## Ni3Sn2Bi2 (Cm): locating a target mean nearest-neighbour distance as a function of strain along [100] under uniaxial stress

For Ni3Sn2Bi2 (Cm), the strain along [100] under uniaxial stress yielding a mean nearest-neighbour distance of 2.6505 Å to within 0.0005 Å is sought. PBE calculations with Quantum ESPRESSO are used for this purpose. The accessible settings were limited to -2, -1, 0, +1 and +2 %, and no intermediate values were considered.

An initial run at 0 % yields 2.6460 Å.

Because stretching a crystal usually moves its atoms apart and the current value was too low, +2 % was chosen for the next run, giving 2.6506 Å. The tolerance is therefore satisfied, and the search was completed after two runs.